Searching among films with (110) faces that contain nitrogen for a given ionisation energy

Among 10 films with (110) faces that contain nitrogen, we seek one with an ionisation energy of 5.841 eV (within 0.100 eV). Candidates are calculated singly, with PBEsol in GPAW 26.7.0, until one meets this. The calculations use structures that had previously been relaxed with PBE. The following table shows the band gap of the candidates, as found in earlier calculations.

| candidate | crystal structure | film | band gap (eV) |
|---|---|---|---|
| MgHfN2(110) | I-42d | 8.6 Å | 1.322 |
| Al2Ga2PN3(110) | Fmm2 | 11.9 Å | 0.896 |
| ScAlN2(110) | P4/mmm | 8.7 Å | 1.318 |
| LiNO2(110) | Imm2 | 13.9 Å | 2.007 |
| LiSi2N3(110) | Cmc2_1 | 9.2 Å | 3.611 |
| YScInN3(110) | I4mm | 7.1 Å | 0.727 |
| YN(110) | rock salt | 3.5 Å | 0.897 |
| BN(110) | – | 9 Å, B at the surface | 2.209 |
| GaN(110) | zinc blende | 8.0 Å | 1.444 |
| NbNO(110) | I4_1md | 7.0 Å | 1.775 |

The choice is guided by earlier results for films with (110) faces that contain nitrogen, in which those with a larger band gap mostly have a higher ionisation energy as well.

The first candidate is NbNO(110), whose ionisation energy comes out as 6.350 eV.

That is too high, so the next candidate is a crystal with a smaller band gap: GaN(110), whose band gap is 1.444 eV. It gives 5.810 eV.

This crystal meets the requirement, and the search is complete.